The aim is to find the pressure at which HfN (NiAs type) has a lattice parameter c of 5.3212 Å, to within 0.0040 Å. Calculations were carried out with PBEsol in VASP 6.6.1. Runs can be carried out at 0, 5, 10 and 15 GPa and at no other settings.

The first run, at 0 GPa, gives 5.3788 Å. The result up to this point is too high. Given that pressure usually shortens the lattice parameters, the setting 10 GPa is taken next, and it gives 5.3215 Å. As this lies within the tolerance around the target value, 5.3212 Å, the search stops here after two runs.